We want to find the biaxial strain in the (100) plane at which TiSi (Pnma) has an in-plane stress of 6.814 GPa, give or take 0.700 GPa. To find it, we run PET-OMAD-S in UPET. The set of possible runs is limited to -2.4, -1.2, +1.2 and +2.4 %.

We start at −2.4 % and get −6.845 GPa. The current value is too low. It is known that more stretching needs more tensile stress. Following that, the next setting is +1.2 %, with a result of 3.399 GPa.

If we draw a straight line through the last two runs, it reaches the target at about +2.4 %. The nearest setting we can use is +2.4 %, and that gives 6.456 GPa. This result is within the tolerance, which ends the search.